Biaxial strain in the (001) plane as a control on the in-plane stress of BaSr2Ti3O9 (P4/mmm)

The target is an in-plane stress of -2.969 GPa for BaSr2Ti3O9 (P4/mmm), within 0.600 GPa. We calculate with r2SCAN in VASP 6.6.1 to locate the biaxial strain in the (001) plane that gives it. Runs are available at -1.6, -0.8, +0.8 and +1.6 % and at no other setting.

At +0.8 %, the first calculation yields 2.887 GPa. The value so far is too high. Since more stretching needs more tensile stress, the search moves to -1.6 %, which gives -6.602 GPa. The last two runs define a straight line that hits the target at about -0.68 %. We calculate at the nearest available setting, -0.8 %, which gives -3.166 GPa. The result lies within the tolerance, which ends the search after three runs.

All runs described so far appear below, listed in the order of execution.

```
strain (%)  in-plane stress (GPa)
0.8                         2.887
-1.6                       -6.602
-0.8                       -3.166
```